The mean nearest-neighbour distance of AlAsO3 (R3m) should come to 1.8452 Å, within 0.0008 Å. I searched for the pressure that does this, using PBE in VASP 6.6.1. We can only run it at 0, 1.5, 3, 4.5 and 6 GPa.

I started at 0 GPa. That gave 1.8533 Å. So far the value is too high. Since pressure usually brings the atoms closer together, the next setting should be 1.5 GPa. It gives 1.8494 Å. A straight line through the last two runs reaches the target at about 3.1 GPa. The nearest available setting is 3 GPa. It gave 1.8455 Å. This lies within the tolerance of the target. The search took three runs.